The question addressed here is what biaxial strain in the (010) plane gives Y2Zn4CoPb4 (Pmm2) a volume per atom of 22.58 Å³, within 0.03 Å³. It is answered by a sequence of PET-OMat-S calculations in UPET. Calculations are available only at the following settings: -1, 0, +1 and +2 %.

The first run, at −1 %, gives 22.13 Å³. So far the result is too low. It is known that stretching a crystal usually gives it more volume. The search therefore moves to +1 %, which yields 22.59 Å³. The deviation from the target is within the tolerance, and the search stops here.